Here we want to know what biaxial strain in the (0001) plane brings the volume per atom of CoO (R-3m) to 9.16 Å³, within a tolerance of 0.02 Å³. Each step is a calculation with PBE using VASP 6.6.1. In this tutorial, the only settings we can run are -3, -2, -1 and 0 %.

Starting at 0 %, the result is 9.22 Å³.

So far the value is too high. Since stretching a crystal usually gives it more volume, the next setting should lie on the side this points to, so we try -1 %. It gives 9.12 Å³. Neighbouring settings -1 % and 0 % bracket the target of 9.16 Å³, yet neither comes within the tolerance, so no setting works here. Of the two, -1 % comes closest, giving 9.12 Å³. Drawing a straight line between the two results, we would reach the target at about -0.6 %.